## Picking from crystals of two elements by density of states near the Fermi level

Among 13 crystals of two elements I want to find one with a density of states near the Fermi level of 0.140 states/eV per atom, within 0.020 states/eV per atom. The density of states near the Fermi level is computed with RPBE in ABINIT 10.8.3 for one candidate after another. I should add that the structures themselves were relaxed earlier with PBEsol, not with the method used for these values.

The following table gives the mean atomic mass of the candidates, which is known beforehand.

| candidate | structure | mean atomic mass (u) |
|---|---|---|
| SiSn | I-4m2 | 73.4 |
| MgBi | WC type | 116.6 |
| Si7C | P3m1 | 26.1 |
| Ge5Sn3 | P3m1 | 89.9 |
| SiGe | I-4m2 | 50.4 |
| MoN | NiAs type | 55.0 |
| HfSe2 | fluorite | 112.1 |
| SnH4 | Cmcm | 24.5 |
| TaSi | I-4m2 | 104.5 |
| SiPb | I-4m2 | 117.6 |
| SiSn | P3m1 | 73.4 |
| Ru3W2 | I4/mmm | 134.2 |
| ZrSi2 | Fddd | 49.1 |

Earlier results tell me that, for crystals of two elements, the density of states near the Fermi level mostly follows the mean atomic mass. This guides which candidate I try next. I start with ZrSi2, whose density of states near the Fermi level comes out at 0.333 states/eV per atom. That is too high, so I turn to a crystal with a lower mean atomic mass: SnH4, at 24.5 u. It gives 0.141 states/eV per atom. That meets the target 0.140 states/eV per atom within the tolerance, so the search ends with this crystal.